Which of 10 films with (110) faces reaches a band gap of 2.002 eV, within 0.100 eV? To answer this, I computed the band gap of one candidate at a time with HSE06 in the unnamed plane-wave code.

From earlier calculations, I compiled the mean nearest-neighbour distance of all candidates, as listed below.

| candidate | crystal structure | film | mean nearest-neighbour distance (Å) |
|---|---|---|---|
| MgHgTe2(110) | I-42d | 9.1 Å | 2.76 |
| AuSbTe(110) | C2/c | 12.6 Å | 2.70 |
| GaAlSb2(110) | I-42d | 17.4 Å | 2.65 |
| LaTaO4(110) | Cmc2_1 | 11.4 Å | 1.98 |
| La2SeNF(110) | C2/m | 15.1 Å | 2.45 |
| HgZnTe2(110) | I-42d | 6.7 Å | 2.65 |
| Mg2SbN3(110) | Cmc2_1 | 10.2 Å | 1.97 |
| ZnCN2(110) | I-42d | 9.3 Å | 1.39 |
| CdSiP2(110) | I-42d | 18.0 Å | 2.31 |
| MoO2(110) | fluorite | 8.7 Å | 2.05 |

Earlier results for films with (110) faces show that those with a larger mean nearest-neighbour distance mostly have a smaller band gap. I used this trend to guide the choice of candidates.

The search opened with ZnCN2(110), which yielded 4.593 eV.

That is too high. Moving to a larger mean nearest-neighbour distance, I calculated MoO2(110), whose mean nearest-neighbour distance is 2.05 Å, and found 1.982 eV.

This crystal is therefore the one I was looking for.